### Matching a required mean nearest-neighbour distance within a set of crystals that contain indium

Using the unnamed code at the r2SCAN level, I search 13 crystals that contain indium for a mean nearest-neighbour distance of 2.3137 Å, with a tolerance of 0.0200 Å, calculating one candidate at a time.

The following table lists the mean atomic mass of all candidates, which is known beforehand.

```
candidate           mean atomic mass (u)
GaIn3P4 (Cmmm)                     67.26
YScInN3 (P3m1)                     48.45
InNiCu2 (P4/mmm)                   75.15
Al2In2BiP3 (Amm2)                  73.19
YAlIn2N4 (I4/mmm)                  50.19
Y2Sc3InN6 (C2/m)                   42.63
Ga3In4As7 (R3m)                    85.21
InBiF4 (Cmmm)                      66.63
In4Cu4TeSe3S4 (P1)                 75.39
Ga2InAs3 (P6_3mc)                  79.84
AlIn3AsN3 (P3m1)                   61.05
GaInSbP (P222_1)                   84.32
GaInTe3 (R32)                     113.47
```

For crystals that contain indium, earlier results indicate that the mean nearest-neighbour distance is mostly larger where the mean atomic mass is higher. This guides my choice.

1. I begin with Al2In2BiP3 and find a mean nearest-neighbour distance of 2.4819 Å.
2. The value lies above the target, so I select AlIn3AsN3, with a lower mean atomic mass of 61.05 u. I find 2.1229 Å.
3. The last two results, joined by a straight line, place the target at a mean atomic mass of roughly 67.50 u. I take GaIn3P4, whose mean atomic mass of 67.26 u is closest, and obtain 2.6627 Å.
4. A linear estimate from the last two points gives a mean atomic mass of about 63.25 u. I therefore calculate InBiF4, with 66.63 u the closest remaining, and get 2.3305 Å.

The value agrees with 2.3137 Å within the tolerance, so this crystal is the answer to the search.